## Setting the pressure for a given mean nearest-neighbour distance of ZrRuSi (P-62m)

The question is at which pressure the mean nearest-neighbour distance of ZrRuSi (P-62m) reaches 2.539 Å, within 0.002 Å. It is answered by PBEsol calculations in GPAW. No settings other than 0, 3, 6 and 12 GPa are accessible for the runs.

At 0 GPa, a value of 2.563 Å is found in the first run.

It is known that pressure usually brings the atoms closer together. With the current value too high, the search was therefore moved to 6 GPa, which gave 2.539 Å.

With this, the target of 2.539 Å is met within the tolerance, and the search is ended.